### Selection among crystals that contain tantalum by density

A crystal is sought among 10 crystals that contain tantalum whose density lies within 0.4 g/cm³ of 5.3 g/cm³. The candidates are calculated in turn with PBE, run in VASP 6.6.1. The following table gives the known mean atomic mass of every candidate.

| candidate | structure | mean atomic mass (u) |
|---|---|---|
| TaPtGe4 | Cm | 111.09 |
| Ta2Au | I4/mcm | 186.29 |
| TiTa | P4/mmm | 114.41 |
| Sr3Ta2O | P6/mmm | 106.79 |
| Ta3As5 | P4/mmm | 114.68 |
| Ta3Mo | I4/mmm | 159.70 |
| TaCl3F | C2/m | 61.26 |
| TaAs | P6_3/mmc | 127.94 |
| TaSi2 | Pn-3m | 79.04 |
| TaAl5B | P-6m2 | 46.67 |

Earlier results for crystals that contain tantalum show that those with a higher mean atomic mass mostly have a higher density. This guides the choice of candidates.

First, TaAl5B is calculated, with a density of 2.9 g/cm³. Since the value falls short of the target, we turn to a crystal with a higher mean atomic mass, TaCl3F (61.26 u). Its result is 3.6 g/cm³. The last two points, taken on a straight line, give about 96.69 u as the mean atomic mass for the target. The nearest remaining crystal is Sr3Ta2O, at 106.79 u, and it yields 3.8 g/cm³. The last value is too low. Choosing a higher mean atomic mass leads to Ta3As5, with a mean atomic mass of 114.68 u, which gives 11.2 g/cm³. The value is too high. Moving to a lower mean atomic mass, we calculate TaPtGe4, whose mean atomic mass is 111.09 u, and obtain 10.4 g/cm³. The search ends here without a result. According to the results so far and the rule that guided the search, the mean atomic mass of the wanted crystal should lie in the interval from 106.79 u to 111.09 u. No untried candidate has a mean atomic mass in that interval. The closest value, 3.8 g/cm³, belongs to Sr3Ta2O.